We want a crystal with an estimated Vickers hardness of 4.41 GPa, within 0.10 GPa, from a list of 15 crystals of space group Pm that contain arsenic. Method: PET-MAD-S 1.6, program: UPET, one candidate per run. Earlier calculations give the volume per atom for all candidates, collected in this table.

\begin{tabular}{lr}
\hline
candidate & volume per atom (Å³) \\
\hline
Ga4Sb2AsP & 24.945 \\
In8Sb3As5 & 30.766 \\
Ga6Sb3AsP2 & 24.828 \\
GaIn2Sb2As & 30.685 \\
Al2Ga2SbAsP2 & 23.102 \\
Al3GaSbAs3 & 24.409 \\
Al4Ga2In2As5N3 & 18.659 \\
Al2In2Sb2AsP & 27.995 \\
Al5InAs6 & 23.755 \\
AlGa5As3P3 & 21.534 \\
Ga2In2SbAs2P & 26.240 \\
In6SbAs5 & 29.429 \\
Al2GaIn2Sb3As2 & 28.744 \\
GaAl3As4 & 22.925 \\
Al4In2As5P & 24.199 \\
\hline
\end{tabular}

The choice is guided by earlier results for crystals of space group Pm that contain arsenic, where a larger volume per atom mostly came with a lower estimated Vickers hardness. AlGa5As3P3 goes first and gives 6.65 GPa. The last result is above the target, so the search moves to a larger volume per atom. Al2In2Sb2AsP, with 27.995 Å³, gives 4.06 GPa. A straight line through the last two results puts the target at a volume per atom of about 27.122 Å³. Of those left, Ga2In2SbAs2P (26.240 Å³) is closest, and it gives 4.72 GPa. After three runs, the search ends without a suitable crystal. By the guiding rule and what we've computed, its volume per atom should lie between 26.240 Å³ and 27.995 Å³. No untried candidate does. The best we got was 4.72 GPa, for Ga2In2SbAs2P.